For LaAl2BiO6 (I-42m), the biaxial strain in the (001) plane is adjusted until the density comes to 7.495 g/cm³, within 0.010 g/cm³. The density is calculated with CHGNet 0.3.0 in the chgnet package. Runs are available only at -1.5, -0.75, 0, +0.75 and +1.5 %.

Run one is at 0 % and gives 7.440 g/cm³. The last result was too low. The next setting was chosen on the side indicated by a known effect. That effect is that stretching a crystal usually lowers its density. With -0.75 %, the value is 7.501 g/cm³. The target of 7.495 g/cm³ is reached within the tolerance. The search ends here after two runs.